The aim is to find the share of Sr replaced by Ca at which the longitudinal speed of sound of Sr (fcc) comes to 3.5 km/s, within 0.1 km/s, using PBE calculations in VASP 6.6.1. The accessible settings are limited to 0, 37.5, 62.5, 75 and 100 %, and no intermediate values can be run.

The search starts at 75 %, which gives 3.7 km/s. A second run at 37.5 % is needed, as the value is too high and one point does not show the direction. It gives 3.1 km/s. Using a straight line through the last two runs, the estimate is about 62 %. The nearest setting, 62.5 %, yields 3.4 km/s. This meets the target of 3.5 km/s within the tolerance, and no further runs are needed after three runs.

In order of execution, the runs discussed so far are summarized below.

| share replaced (%) | longitudinal speed of sound (km/s) |
|---|---|
| 75 | 3.7 |
| 37.5 | 3.1 |
| 62.5 | 3.4 |